At which pressure does the maximum atomic spin moment of ThCr2Ge2 (I4/mmm) reach 2.16 μB, within 0.01 μB? Calculations with PBEsol in the unnamed code answer this. Runs can only be done at 0, 2.5, 5 and 7.5 GPa. Nothing in between is available.

The first run, at 0 GPa, gives 2.32 μB.

With the first run at an extreme setting giving too high a value, there was only one way to go, and 5 GPa was run next, giving 2.16 μB.

The target of 2.16 μB is met within the tolerance, and the search finishes after two runs.